## Data on crystals of space group R3: selection by effective electron mass

Which of 11 crystals of space group R3 has an effective electron mass of 0.234 mₑ, within 0.020 mₑ? The effective electron mass is calculated for one candidate at a time, with PBEsol in SIESTA 5.4.2. Prior to these calculations, all structures were relaxed with PBE.

The following table lists the candidates together with their band gap, taken from earlier calculations.

| candidate | band gap (eV) |
|---|---|
| Mg2Zn2GeSn3O12 | 1.885 |
| Hf3Si3N8 | 2.614 |
| LuY2ScO6 | 4.403 |
| GaIn3O6 | 0.982 |
| Al5GaN6 | 3.665 |
| Al3Ga4InO12 | 2.911 |
| Sc2AlInO6 | 3.678 |
| YGa2BiO6 | 2.721 |
| Al5BN6 | 4.349 |
| ScAl2InO6 | 3.322 |
| Ga5InN6 | 1.224 |

For crystals of space group R3, earlier results indicate that the band gap and the effective electron mass mostly rise together. Candidates were therefore chosen on this basis. LuY2ScO6 is calculated first. An effective electron mass of 0.605 mₑ is obtained. Since the value is too high, a candidate with a smaller band gap is chosen. YGa2BiO6 (2.721 eV) gives 0.689 mₑ. The result for YGa2BiO6 does not follow the rule of thumb and lies further from the target. Other factors besides the band gap evidently play a part. The search continues. A crystal with a smaller band gap is required, as the last value is too high. GaIn3O6, whose band gap is 0.982 eV, yields 0.136 mₑ. A straight line through the last two results puts the target at a band gap of about 1.290 eV. Of the remaining candidates, Ga5InN6 comes closest with 1.224 eV, and it gives 0.120 mₑ. For Ga5InN6, the value moves away from the target, which shows that the band gap is not the only factor. The search is continued nonetheless. A crystal with a larger band gap is required, as the last value is too low. Mg2Zn2GeSn3O12, whose band gap is 1.885 eV, yields 0.226 mₑ. Mg2Zn2GeSn3O12 gives 0.226 mₑ and thus meets the target of 0.234 mₑ, after five runs in total.